Our target is a volume per atom of 19.02 Å³, within 0.80 Å³, among 9 crystals that contain lithium. The volume per atom is calculated one crystal at a time with r2SCAN in the unnamed plane-wave code. Here are the candidates with their known mean atomic mass:

| candidate | structure | mean atomic mass (u) |
|---|---|---|
| Li2Cd2Pd7Pt5 | I-42m | 122.4 |
| CaLiBi | P4/nmm | 85.3 |
| Li3TlTe3 | Pm-3m | 86.9 |
| LiIn | CsCl type | 60.9 |
| LiSbSe2 | P2_1/m | 71.7 |
| LiCoF4 | P2_1/c | 23.6 |
| LiAg3 | Cu3Au type | 82.6 |
| LiCoIrSi | F-43m | 71.5 |
| Sr2LiPt | R3m | 94.3 |

We can use a trend from earlier results. For crystals that contain lithium, the volume per atom is mostly larger where the mean atomic mass is higher. We begin with LiCoF4, which gives 10.65 Å³. That is too low, so next we take a crystal with a higher mean atomic mass: LiIn, whose mean atomic mass is 60.9 u. It gives 19.22 Å³. This is the crystal we were looking for, found after two runs.